**The biaxial strain in the (0001) plane needed for a given density of SiO2 (P3_121)**

Calculations with PET-OMat-S in UPET are used to find at which biaxial strain in the (0001) plane the density of SiO2 (P3_121) equals 2.50 g/cm³, within 0.01 g/cm³. Calculations are available only at -2.4, -1.2, 0, +1.2 and +2.4 %.

At -1.2 %, the first calculation gives 2.55 g/cm³.

The value found up to this point is too high. Stretching a crystal usually lowers its density, so the search moves to 0 %, where the result is 2.50 g/cm³. Since the value is now within the tolerance, no further runs are needed. The search took two runs in all.